# Searching films that contain nitrogen for a given minimum direct gap

Which of 11 films that contain nitrogen has a minimum direct gap of 1.836 eV? A deviation of up to 0.080 eV is accepted. The minimum direct gap is computed with r2SCAN+rVV10 in the unnamed plane-wave code, for one crystal after another.

For each candidate, the mean nearest-neighbour distance is already known from earlier calculations. The table shows these values.

\begin{tabular}{lrrr}
\hline
candidate & crystal structure & film & mean nearest-neighbour distance (Å) \\
\hline
SiGeN2O(010) & Cm & 6.0 Å & 1.6746 \\
ScInN2(110) & P4/mmm & 9.1 Å & 2.2229 \\
ZrZnN2(11-20) & P3m1 & 4.9 Å & 1.9300 \\
Al2PN(11-20) & P3m1 & 7.0 Å & 1.9558 \\
AlN(110) & zinc blende & 18.6 Å & 1.8649 \\
Al3GaP2N2(11-20) & P3m1 & 5.2 Å & 2.0236 \\
MgCN2(11-20) & P6\_3/mmc & 4.9 Å & 1.4308 \\
ScN(110) & zinc blende & 6.8 Å & 2.0340 \\
Al4As3N(10-10) & – & 14 Å, N at the surface & 2.2491 \\
YScIn2N4(11-20) & – & 7 Å, Y at the surface & 2.1046 \\
Si2N2O(110) & Cmc2\_1 & 9.4 Å & 1.6455 \\
\hline
\end{tabular}

Earlier results for films that contain nitrogen show that those with a larger mean nearest-neighbour distance mostly have a smaller minimum direct gap. This guides the choice of candidates.

1. The search starts with SiGeN2O(010). The result is 2.439 eV.
2. The value exceeds the target. A crystal with a larger mean nearest-neighbour distance is chosen next: AlN(110), at 1.8649 Å. It gives 3.484 eV.
3. The result for AlN(110) moved away from the target, against the rule of thumb. So the mean nearest-neighbour distance is not all that counts. The search continues. Since the value is too high, the next crystal needs a larger mean nearest-neighbour distance. Al4As3N(10-10) has a mean nearest-neighbour distance of 2.2491 Å. Its calculated value is 1.385 eV.
4. A linear estimate from the last two results points to a mean nearest-neighbour distance of about 2.1665 Å. The closest remaining candidate is ScInN2(110), with 2.2229 Å. Its result is 0.973 eV.
5. For ScInN2(110), the value went the wrong way. The mean nearest-neighbour distance alone does not determine the result. The search goes on. Since the value is too low, the next crystal needs a smaller mean nearest-neighbour distance. Al3GaP2N2(11-20) has a mean nearest-neighbour distance of 2.0236 Å. Its calculated value is 1.792 eV.

This is the crystal the search was looking for. It was found after five runs.